Which strain along [100] under uniaxial stress brings the density of VWSi4 (Cmmm) to 7.41 g/cm³, give or take 0.01 g/cm³? The answer comes from PBEsol calculations in VASP. Results are available for -1, -0.5, 0, +0.5 and +1 %, and nowhere in between.

At +0.5 %, the starting run gives 7.36 g/cm³. It is known that stretching a crystal usually lowers its density. With the current value too low, the next setting is −0.5 %, and it gives 7.42 g/cm³. This is within the tolerance, so the search ends here. By interpolation, the setting for exactly 7.41 g/cm³ is about −0.333 %.